Target: a lattice parameter c of 3.502 Å ± 0.001 Å for ZrB2 (P6/mmm). Setting varied: share of Zr replaced by Al. Method: PBEsol, run in VASP. The accessible settings are limited to 0, 33.3, 66.7 and 100 %.

A first run at 66.7 % yields 3.490 Å. Too low. With one run the direction is unknown, so a second run is made at 100 %. It gives 3.263 Å.

The last step went the wrong way. The next run, on the other side, is at 0 % and gives 3.506 Å. The runs at 0 % and 66.7 % bracket the target. A run at 33.3 %, between them, gives 3.503 Å. This matches the target of 3.502 Å within the tolerance, so the search ends after four runs.

Summary of all runs, in chronological order:

```
share replaced (%),c (Å)
66.7,3.490
100,3.263
0,3.506
33.3,3.503
```